Out of 11 crystals of space group P-3m1, I wanted one whose maximum zone-centre phonon frequency without LO shift came to 909.3 cm⁻¹ within 20.0 cm⁻¹. I ran SevenNet-0 calculations in SevenNet, one candidate after another.

The volume per atom of each candidate was already known from earlier calculations:

```
candidate  volume per atom (Å³)
ScAlCu2O4                11.595
LaLuSc2O6                14.281
Ce2GdO3                  15.145
Pd3PtTe4                 22.388
Ni3PtSi2                 11.938
Ni2IrSi6                 14.099
Ba2GeTe3                 37.606
ScHf2C3                  12.754
Zr2HfCN2                 12.390
Sc2BN3                    8.868
Ti2VCN2                   9.633
```

Earlier results for crystals of space group P-3m1 showed that those with a larger volume per atom mostly had a lower maximum zone-centre phonon frequency without LO shift, so I used that to guide the choice.

1. First I calculated Ce2GdO3. Its maximum zone-centre phonon frequency without LO shift was 394.4 cm⁻¹.
2. That was too low, so I took a crystal with a smaller volume per atom next: Sc2BN3, with a volume per atom of 8.868 Å³. It gave 919.8 cm⁻¹.

The result was within the tolerance, so the search among the crystals ended here after two runs.